Finding the biaxial strain in the (001) plane at which Cr3WO12 (Pm) reaches a target mean nearest-neighbour distance

Target: a mean nearest-neighbour distance of 1.6972 Å ± 0.0006 Å for Cr3WO12 (Pm). Runs with rVV10 in the unnamed plane-wave code vary the biaxial strain in the (001) plane until the target is met. Runs are possible only at -1.5, 0, +1.5 and +3 %.

The first try uses 0 % and yields 1.6894 Å. The value so far is too low. Since stretching a crystal usually moves its atoms apart, the next run uses +1.5 %. It gives 1.6931 Å. A straight line through the last two runs reaches the target near +3.2 %. The nearest available setting is +3 %, which gives 1.6969 Å. At +3 %, with 1.6969 Å, the target of 1.6972 Å is met. The search takes three runs.